This brief records a search for the pressure that brings the lattice parameter c of ScInO3 (R32) to 14.34 Å, to within 0.02 Å, using PBEsol as implemented in GPAW. Only the settings 0, 2, 4, 6 and 8 GPa are accessible to the calculations.

The run at 8 GPa returns 14.15 Å.

At this stage the result is too low. It is known that pressure usually shortens the lattice parameters. The search therefore moves to 6 GPa, where the value is 14.22 Å.

A straight line through the last two runs reaches the target at about 2.6 GPa. The nearest available setting, 2 GPa, gives 14.37 Å.

The target lies between the results at 2 GPa and 6 GPa, so 4 GPa is tried next. It gives 14.29 Å.

The results for the adjacent settings 2 GPa and 4 GPa enclose the target of 14.34 Å, yet both lie outside the tolerance. The search thus ends without a match. The better of the two is 2 GPa, at 14.37 Å. Linear interpolation between the results indicates a crossing at about 2.7 GPa.

For reference, every run from the preceding account is given below in the sequence in which it was made.

```
pressure (GPa)  c (Å)
8               14.15
6               14.22
2               14.37
4               14.29
```